We search 12 crystals that contain zirconium for a maximum zone-centre phonon frequency without LO shift of 792.11 cm⁻¹, within 20.00 cm⁻¹, calculating one candidate at a time with PET-OMat-S in UPET.

Earlier calculations tell us the volume per atom of all the candidates. Let us write them down.

```
candidate              volume per atom (Å³)
ZrC (P6_3mc)                         15.389
ZrTiNi2Si4 (Pm)                      13.814
Zr5SiN8 (F-43m)                      12.868
Zr2PdPtSiGe (Pmm2)                   19.365
ZrCdSeO2 (P4/mmm)                    18.842
Zr2Si3C5 (P3m1)                      12.848
ZrFe3Mo3Sn6 (Cmm2)                   18.397
ZrTiMo2Si4 (Pmm2)                    15.718
Sr2ZrVO6 (P4/mmm)                    13.236
Zr2Hf4SiGeO16 (P-4m2)                12.449
ZrNiSi2 (Pmm2)                       15.239
Zr3Nb3C4 (P3m1)                      14.756
```

Here the volume per atom helps us. For crystals that contain zirconium, earlier results show that a larger volume per atom mostly means a lower maximum zone-centre phonon frequency without LO shift, so we pick candidates accordingly.

We try ZrCdSeO2 first and find 478.51 cm⁻¹.

The result is below the target, so we go for a smaller volume per atom. With ZrC, at 15.389 Å³, we get 541.10 cm⁻¹.

That lands too low. We choose Zr2Si3C5, which has a smaller volume per atom of 12.848 Å³, and get 849.87 cm⁻¹.

A straight line through the last two results aims at a volume per atom near 13.323 Å³. So we run Sr2ZrVO6, whose volume per atom of 13.236 Å³ is the closest left, and get 802.68 cm⁻¹.

That is the one we want, so we stop the search after four runs.